Task: search 8 crystals of space group Pm for an effective hole mass of 0.200 mₑ within 0.030 mₑ, running r2SCAN in VASP 6.6.1 for one candidate at a time. Below, band gap for each candidate, taken from earlier calculations.

<table>
<tr><th>candidate</th><th>band gap (eV)</th></tr>
<tr><td>Zn5Cd3O8</td><td>0.4</td></tr>
<tr><td>Al5Ga2In3As10</td><td>1.0</td></tr>
<tr><td>Sc4GaIn3N8</td><td>1.5</td></tr>
<tr><td>Al2In2SbAs2P</td><td>0.6</td></tr>
<tr><td>MgZnGa2In2O8</td><td>2.1</td></tr>
<tr><td>KNaH2SeS</td><td>3.2</td></tr>
<tr><td>ZnCd2HgSe4</td><td>0.6</td></tr>
<tr><td>Al8Sb3As2P3</td><td>1.0</td></tr>
</table>

Earlier results for crystals of space group Pm show band gap and effective hole mass mostly rising together: a larger band gap, a larger effective hole mass. The next candidate is chosen accordingly.

The search begins with Sc4GaIn3N8, giving 0.548 mₑ.

Too high, so the next pick has a smaller band gap: Al5Ga2In3As10, 1.0 eV, giving 0.192 mₑ.

This is the crystal sought, found after two runs.